### Finding the thickness of a film with (100) faces at which Cd4HgTe5 (I-4) reaches a target ionisation energy

Target: an ionisation energy of 5.31 eV for Cd4HgTe5 (I-4), with a tolerance of 0.01 eV. We vary the thickness of a film with (100) faces and calculate each case with PBEsol in VASP 6.6.1. Only 5.1, 10.3, 15.4 and 20.5 Å are possible settings for a run here.

At 15.4 Å the result is 5.13 eV.

Too low, and with a single point the direction is unclear. A second run at 5.1 Å gives 5.31 eV. That is within the tolerance, so the search stops here.